The task: find the pressure at which WMoO6 (P4mm) has a mean nearest-neighbour distance of 1.8093 Å, to within 0.0006 Å. Each run is a PBEsol calculation in VASP. Only the settings 0, 3, 6 and 9 GPa are available for runs.

We start at 0 GPa and get 1.8166 Å. Because pressure usually brings the atoms closer together, a value that is too high points to 6 GPa. That run gives 1.8091 Å. That is close enough to 1.8093 Å, so we stop. An interpolation between the runs puts exactly 1.8093 Å at about 5.84 GPa.